The mean nearest-neighbour distance of 15 crystals that contain indium is to be calculated with SevenNet-0 in SevenNet 0.13.0, one candidate at a time, until one meets 2.56 Å within 0.03 Å.

The mean atomic mass is already known for every candidate and is listed in the table below.

```json
[
  {"candidate": "Ga3InSb2AsP", "structure": "Cm", "mean atomic mass (u)": 84},
  {"candidate": "GaIn2As3", "structure": "Imm2", "mean atomic mass (u)": 87},
  {"candidate": "In2Si2O7", "structure": "C2/m", "mean atomic mass (u)": 36},
  {"candidate": "InPbAsSe", "structure": "R3m", "mean atomic mass (u)": 119},
  {"candidate": "Ga3In5O12", "structure": "P1", "mean atomic mass (u)": 49},
  {"candidate": "Al3In2N5", "structure": "Immm", "mean atomic mass (u)": 38},
  {"candidate": "Ga5InN6", "structure": "R3", "mean atomic mass (u)": 46},
  {"candidate": "In2Ag3BiO6", "structure": "C2/m", "mean atomic mass (u)": 72},
  {"candidate": "InAu4Pd7", "structure": "P-43m", "mean atomic mass (u)": 137},
  {"candidate": "Al2Ga3InAs6", "structure": "P3m1", "mean atomic mass (u)": 69},
  {"candidate": "GaInAs2", "structure": "P-4m2", "mean atomic mass (u)": 84},
  {"candidate": "Al2InBi2As", "structure": "Cm", "mean atomic mass (u)": 110},
  {"candidate": "Li6In5Sn", "structure": "P3m1", "mean atomic mass (u)": 61},
  {"candidate": "Y2Sc2InN5", "structure": "I4/mmm", "mean atomic mass (u)": 45},
  {"candidate": "AlGaIn2Se6", "structure": "P-6m2", "mean atomic mass (u)": 80}
]
```

For crystals that contain indium, earlier results indicate that the mean nearest-neighbour distance is mostly larger where the mean atomic mass is higher, and the search made use of this. We begin with In2Si2O7, which gives 1.73 Å. With the result too low, the search moves to Al2InBi2As, whose mean atomic mass of 110 u is higher, and obtains 2.61 Å. The result is above the target, so GaIn2As3, with a lower mean atomic mass of 87 u, is calculated next and gives 2.56 Å. The search thus ends with this crystal as the one that was sought.